Target band gap for Sb2S3 (Pnma): a scan over biaxial strain in the (001) plane

This search looks for the biaxial strain in the (001) plane that brings the band gap of Sb2S3 (Pnma) to 1.954 eV. A deviation of up to 0.010 eV is accepted. All runs use TASK in GPAW. The geometries used here come from an earlier relaxation with r2SCAN+D3(BJ). Only the settings 0, +1.5, +3 and +4.5 % were available for the runs.

The starting point is +3 %. It gives 1.810 eV. The result is below the target. With only one point, the direction is unknown. A run at +4.5 % gives 1.662 eV.

A straight line through the last two runs reaches the target at about +1.5 %. The nearest available setting is +1.5 %. It gives 1.933 eV. The result moved toward the target but fell short. We continue to 0 %. This gives 1.959 eV. This is close enough to the target value of 1.954 eV. The search therefore ends.

Each run mentioned so far appears in the table below. Rows follow the order in which the runs were made.

| strain (%) | band gap (eV) |
|---|---|
| 3 | 1.810 |
| 4.5 | 1.662 |
| 1.5 | 1.933 |
| 0 | 1.959 |